A series of PW91 calculations with GPAW was used to identify the biaxial strain in the (0001) plane at which the minimum direct gap of InAlN2 (P3m1) comes to 1.094 eV, within 0.006 eV. The structures entering these calculations had been optimized with LDA. Calculations are available only at the following settings: -1.5, -0.75, 0, +0.75 and +1.5 %.

The first run, at 0 %, gives 1.070 eV. As the result lies below the target and a single run does not indicate which way to proceed, we tried +0.75 %, which gives 1.096 eV. With the target of 1.094 eV reproduced within the tolerance, the search is complete. Interpolated between the runs, exactly 1.094 eV would be attained at roughly +0.692 %.